We wish to identify which of 9 crystals that contain titanium comes within 0.100 eV/atom of a formation energy of -0.771 eV/atom. Each candidate is calculated separately in GPAW with PBEsol.

We start from earlier calculations, which provide the volume per atom of each candidate. The following table summarizes them.

```
candidate            volume per atom (Å³)
Ti4PC (I-4m2)                      15.316
HfTi2Pb3S9 (Cmmm)                  22.395
HfTiSn2O8 (I-42m)                  10.936
KLaTi2O6 (Pmm2)                    11.820
TiSnS4 (Cmmm)                      20.987
TiAlNi2 (Heusler)                  12.397
Ti3Pt3Si2Ge (P-62m)                14.972
ZrHfTiSiO8 (Imm2)                  10.841
HfTi2TaSi8 (Pm)                    14.651
```

Within crystals that contain titanium, earlier results show that the formation energy is mostly higher when the volume per atom is larger. This observation guides the choice that follows.

The first candidate is ZrHfTiSiO8, with a calculated formation energy of -3.111 eV/atom. The result falls short of the target. Following the rule of thumb, we move to a larger volume per atom and calculate TiSnS4, whose volume per atom is 20.987 Å³. The result is -0.746 eV/atom. With this result we have found the crystal we were looking for, and no further candidates need to be examined.